### Finding the thickness of a film with (010) faces that gives NbAlO4 (Pnc2) a prescribed electron affinity

The electron affinity of NbAlO4 (Pnc2) is to be brought to 4.5 eV, with a tolerance of 0.1 eV, by varying the thickness of a film with (010) faces. All values are obtained from PBEsol calculations in VASP 6.6.1. The settings at which a calculation may be performed are restricted to 4.6, 6.9, 9.2 and 11.5 Å.

A starting value of 4.8 eV is obtained at 6.9 Å. This is too high, and from a single run the direction of the next step cannot be known. A second run is therefore made at 4.6 Å, giving 4.9 eV. The last step went the wrong way, so the setting is moved to the other side, to 9.2 Å. This gives 4.5 eV. This is within the tolerance, and the search is ended.